Task: find the biaxial strain in the (0001) plane that brings the band gap of ZnSiO3 (R32) to 3.20 eV (tolerance 0.02 eV). Method: PBEsol, program: GPAW 26.7.0. Runs can be carried out at -1, 0, +1 and +2 % and at no other setting.

The first run, at +2 %, gives 2.91 eV. The first run used a setting at one end of the range, and its value was too low. Only settings on one side remain, so the next run uses +1 %. It gives 3.07 eV. A line through the last two points meets the target at about +0.2 %. The run at 0 %, the nearest setting, yields 3.21 eV. The tolerance is met, so no further run is needed.